Finding a crystal with a given density of states near the Fermi level among crystals that contain titanium

Among 12 crystals that contain titanium, the task is to identify a crystal whose density of states near the Fermi level equals 0.9 states/eV per atom within 0.1 states/eV per atom. Each candidate in turn is calculated with PBE in SIESTA 5.4.2. Earlier calculations give the mean nearest-neighbour distance for each candidate, as shown in the following table.

```
candidate   structure  mean nearest-neighbour distance (Å)
TiNbO4           Cmmm                               2.0056
Ba2TiTaO6      P4/mmm                               2.1876
ZrTi2MoSi4       C2/m                               2.5370
TiWN             P3m1                               2.1001
TiTaAlRu         P4mm                               2.7200
TiS         NiAs type                               2.4875
Ti2TaC3         P-3m1                               2.1908
ZrTiNbN3         Imm2                               2.1825
TiW3             R-3m                               2.7506
HfTiN2           Pmmn                               2.1753
LaTiO3           P3m1                               2.1757
TiMo           P4/mmm                               2.6590
```

Among crystals that contain titanium, earlier results show that those with a larger mean nearest-neighbour distance mostly also have a higher density of states near the Fermi level. This trend guided the choice of candidates.

For ZrTiNbN3, the first candidate, the density of states near the Fermi level is 0.4 states/eV per atom. Since the result lies below the target, the next candidate should have a larger mean nearest-neighbour distance. This is ZrTi2MoSi4, with 2.5370 Å, and its calculation gives 0.6 states/eV per atom. With the result too low, TiW3 is chosen next for its larger mean nearest-neighbour distance of 2.7506 Å. It gives 0.9 states/eV per atom. Since this lies within the tolerance, the crystal in question is the one sought, and the search stops after three runs.